For GaAlSb2 (P3m1), find the share of Al replaced by In that gives a density of 4.702 g/cm³, to within 0.030 g/cm³. You compute each setting with PBE in VASP. Only the settings 0, 25, 50, 75 and 100 % are available for runs.

A first calculation at 100 % gives 5.340 g/cm³. The first value is too high, and the setting behind it already lies at the edge of the range. The remaining candidates all lie on one side, and 50 % comes next. It yields 5.038 g/cm³. That step helps but falls short, so you go on to 0 %, which yields 4.689 g/cm³. With this result the search is complete.